# Selection by effective electron mass among crystals of space group R3m that contain sulfur

The task is to find which of 12 crystals of space group R3m that contain sulfur has an effective electron mass of 0.60 mₑ, within 0.02 mₑ. The effective electron mass is calculated for one candidate at a time with PBE+D3(BJ) in VASP. The minimum direct gap of each candidate is known from earlier calculations and is listed below.

```
candidate  minimum direct gap (eV)
W4Se7S                       1.339
Ga4Se3S                      0.922
SiPbCS                       0.465
W2SeS3                       1.457
K4PbCS                       1.005
YInSe2S                      1.737
CdSnS2                       0.685
Sb2Te2S                      0.444
W3MoS8                       1.645
ZnIn2S4                      0.304
La4Te3S3                     0.964
Y3InSe3S3                    1.762
```

Earlier results for crystals of space group R3m that contain sulfur show that those with a larger minimum direct gap mostly have a larger effective electron mass. This trend guides the choice of candidates here. For Ga4Se3S, the first candidate, the calculation gave 0.14 mₑ. As the value is too low, the search moved to a larger minimum direct gap, choosing W2SeS3 (1.457 eV). The calculation gave 0.53 mₑ. Drawing a straight line through the previous two results pointed to a minimum direct gap of about 1.553 eV. Among those left, W3MoS8 (1.645 eV) was closest. Its result was 0.57 mₑ. Too low. Following the rule of thumb, YInSe2S was chosen next for its larger minimum direct gap of 1.737 eV, and it gave 0.61 mₑ. The result matches the target of 0.60 mₑ, so this is the crystal that was looked for. The search took four runs.